Screening films that contain cadmium for a target ionisation energy

The question was which of 10 films that contain cadmium had an ionisation energy of 5.75 eV, within 0.05 eV. I calculated the ionisation energy for one candidate at a time with HSEsol in VASP. The geometries came from an earlier relaxation with PBEsol. For each candidate, the band gap from earlier calculations is shown in the table.

| candidate | crystal structure | film | band gap (eV) |
|---|---|---|---|
| CdGeAs2(110) | – | 8 Å, As at the surface | 1.1 |
| Cd3TeSe2(11-20) | P3m1 | 8.8 Å | 2.1 |
| SrCd2As2(0001) | P-3m1 | 7.3 Å | 1.0 |
| CdO(11-20) | wurtzite | 5.4 Å | 2.1 |
| ZnCdHgTe3(11-20) | P3m1 | 4.5 Å | 2.5 |
| CdHg2Te3(11-20) | P3m1 | 9.2 Å | 1.5 |
| Zn3CdO4(11-20) | P3m1 | 8.2 Å | 2.4 |
| CdHgTeSe(11-20) | R3m | 8.9 Å | 1.7 |
| CdHgSeS(11-20) | R3m | 6.4 Å | 2.0 |
| Sr3Cd2S5(001) | – | 15 Å, Cd at the surface | 1.2 |

I relied on a trend seen in earlier results for films that contain cadmium: a larger band gap mostly came with a higher ionisation energy. The first candidate was CdHg2Te3(11-20), and its ionisation energy came out as 5.53 eV. The result was below the target, so the next candidate needed a larger band gap. I chose CdHgTeSe(11-20) (1.7 eV), which gave 5.79 eV. That matched the target of 5.75 eV within the tolerance, which made this crystal the answer.